## Crystals with the half-Heusler structure: search for a prescribed Debye temperature

From a set of 14 crystals with the half-Heusler structure, a crystal with a Debye temperature of 322.88 K is sought, with a tolerance of 7.00 K. The Debye temperature is computed for one candidate at a time using LDA in GPAW 26.7.0. For all candidates, the mean atomic mass is available in advance. The values are as follows.

| candidate | mean atomic mass (u) |
|---|---|
| AlGaAu | 98 |
| ScRhS | 60 |
| ZrRhAs | 90 |
| ScNiSb | 75 |
| ZrAlAu | 105 |
| MgNiAs | 53 |
| HfAlAu | 134 |
| LiAlSn | 51 |
| LuZnSn | 120 |
| LiHgP | 80 |
| HfNiGe | 103 |
| LuPdSb | 134 |
| MgAgSn | 84 |
| YZnPb | 120 |

For crystals with the half-Heusler structure, previous results indicate that the Debye temperature is mostly lower where the mean atomic mass is higher. The next candidate is chosen on this basis.

The search begins with ZrRhAs. Its Debye temperature is calculated to be 355.84 K. Being above the target, this result points to a crystal with a higher mean atomic mass. HfNiGe, whose mean atomic mass is 103 u, gives 391.02 K. Against the expected trend, HfNiGe lies further from the target than before. The mean atomic mass evidently does not determine the result alone, and the search proceeds. Since the result exceeds the target, the next candidate should have a higher mean atomic mass. HfAlAu, at 134 u, is selected and yields 297.18 K. As the result is too low, a candidate with a lower mean atomic mass is taken next. For LuZnSn (120 u), the calculation gives 222.85 K. For LuZnSn, the value departs from the target rather than approaching it. This indicates that other factors besides the mean atomic mass play a role. The search goes on. Being below the target, this result points to a crystal with a lower mean atomic mass. ZrAlAu, whose mean atomic mass is 105 u, gives 323.24 K. This is the crystal that was sought, and the search concludes here.